**A hunt through crystals of space group P4/mmm for a given transverse speed of sound**

Candidate by candidate, PBEsol calculations in the unnamed plane-wave code test 8 crystals of space group P4/mmm for a transverse speed of sound within 0.090 km/s of 2.425 km/s.

From earlier calculations, the volume per atom of each candidate is known. The values are as follows.

```
candidate  volume per atom (Å³)
InAuPd2                   16.24
NbPtRh2                   14.57
Sc3AlN4                   10.55
AlCu2W                    12.99
Ta2Al5Pt                  15.73
ZrNbN2                    11.13
NiSiGe                    14.12
TiTa4Mo5                  16.12
```

The search draws on a trend in earlier results for crystals of space group P4/mmm. Those with a larger volume per atom mostly show a lower transverse speed of sound. First up is Sc3AlN4, yielding 6.246 km/s. Since the value lies above the target, we choose InAuPd2 for its larger volume per atom, 16.24 Å³. Its result is 2.138 km/s. A linear estimate places the target at a volume per atom of about 15.84 Å³. The candidate nearest to that is Ta2Al5Pt, at 15.73 Å³, and it gives 2.623 km/s. The last two results, joined by a straight line, suggest a volume per atom of about 15.94 Å³. Among those left, TiTa4Mo5 (16.12 Å³) fits best. Its result is 2.226 km/s. Here the trail runs out. To reach 2.425 km/s, the crystal should have a volume per atom between 15.73 Å³ and 16.12 Å³, judging by the results so far and the rule that steers the search. None of the remaining candidates lies in that range. The nearest result comes from Ta2Al5Pt, which reaches 2.623 km/s.